# Which of the crystals of space group C2 comes closest to the target minimum direct gap

We have been working through 14 crystals of space group C2 to find one with a minimum direct gap of 2.104 eV, within 0.100 eV, by calculating the minimum direct gap of each candidate in turn with PBEsol in CP2K 2026.2. As a starting point, the formation energy of each candidate, obtained in earlier calculations, is given in the table below.

| candidate | formation energy (eV/atom) |
|---|---|
| ZnAu2SiSe2S2 | -0.27 |
| K2TaNbO6 | -2.61 |
| Au4N3Cl3 | 0.62 |
| TiSn2O6 | -1.92 |
| Na2TaNbO6 | -2.61 |
| Li2TaNbO6 | -2.68 |
| YAlN2 | -1.43 |
| ZrHfSe2S2 | -1.09 |
| HfSnSe2S2 | -0.64 |
| AlBN2 | -1.17 |
| TiSi2O6 | -2.84 |
| GeC3O8 | -1.03 |
| Cs2BiSbO4 | -1.29 |
| InB3O6 | -2.18 |

Earlier results for crystals of space group C2 show that those with a higher formation energy mostly have a smaller minimum direct gap, and this was used to guide the choice of candidates.

We began with ZnAu2SiSe2S2 and obtained a minimum direct gap of 0.683 eV.

With the value below the target, we moved to Cs2BiSbO4, whose formation energy of -1.29 eV/atom is lower, and found 2.079 eV.

The search therefore stopped with this crystal as the one being looked for.